There are 13 crystals of space group I-42m that contain oxygen to choose from, and the target is a lattice parameter c of 7.3355 Å, within 0.1000 Å. Each candidate gets its own SevenNet-l3i5+D3(BJ) calculation in SevenNet 0.13.0.

Each candidate comes with a known mean atomic mass, shown in the following table.

<table>
<tr><th>candidate</th><th>mean atomic mass (u)</th></tr>
<tr><td>Hf3SnO8</td><td>65.2</td></tr>
<tr><td>ZrHf2TiO8</td><td>52.0</td></tr>
<tr><td>InAgSi2O6</td><td>37.5</td></tr>
<tr><td>SrTi2PbO6</td><td>48.7</td></tr>
<tr><td>Zr2HfTiO8</td><td>44.7</td></tr>
<tr><td>ZrHf3O8</td><td>62.9</td></tr>
<tr><td>CaTi2PbO6</td><td>43.9</td></tr>
<tr><td>Rb3TaO8</td><td>47.1</td></tr>
<tr><td>CaZr2PbO6</td><td>52.6</td></tr>
<tr><td>LuScAl2O6</td><td>37.0</td></tr>
<tr><td>CaHf2PbO6</td><td>70.0</td></tr>
<tr><td>LuScIn2O6</td><td>54.6</td></tr>
<tr><td>LuY2ScO6</td><td>49.4</td></tr>
</table>

For crystals of space group I-42m that contain oxygen, earlier calculations suggest that the lattice parameter c is mostly larger when the mean atomic mass is higher. The choice of candidates follows that trend.

The search starts with Hf3SnO8, which gives 10.5041 Å.

Since the value is above the target, LuScAl2O6 follows, its mean atomic mass of 37.0 u being lower. It returns 7.2791 Å.

This is the crystal the search was looking for, found after two runs.